# A crystal with the wanted minimum direct gap among crystals that contain magnesium

You want to know which of 14 crystals that contain magnesium comes to a minimum direct gap of 0.825 eV, give or take 0.200 eV. I work through them one at a time with PBE+D3(BJ) in SIESTA 5.4.2.

The table below lists the volume per atom of each candidate from earlier calculations.

| candidate | structure | volume per atom (Å³) |
|---|---|---|
| MgCdCl4 | C2/m | 23.5 |
| MgZn3O4 | Amm2 | 12.6 |
| MgZnGe2O6 | R3 | 10.2 |
| MgZn3Se2S2 | P3m1 | 22.2 |
| MgF2 | Pbcn | 11.1 |
| Mg3Zn2Se5 | Immm | 19.5 |
| NaMgAs | P4/nmm | 22.3 |
| MgSiO3 | R-3 | 8.9 |
| MgZn2SnO4 | C2/m | 11.8 |
| MgSiN2 | Pna2_1 | 10.7 |
| MgZnO2 | P4/mmm | 9.7 |
| La4MgHgSe8 | I-4 | 25.7 |
| MgZn2CdTe4 | Cm | 30.7 |
| Mg7Se6S | Imm2 | 25.9 |

Earlier results for crystals that contain magnesium show that those with a larger volume per atom mostly have a smaller minimum direct gap, and I use that to guide the choice.

MgZnO2 goes first, at 2.821 eV. Since the result lies above the target, I pick Mg3Zn2Se5, whose volume per atom is larger at 19.5 Å³. It gives 0.688 eV. It falls within the tolerance, so this crystal is the one, found after two runs.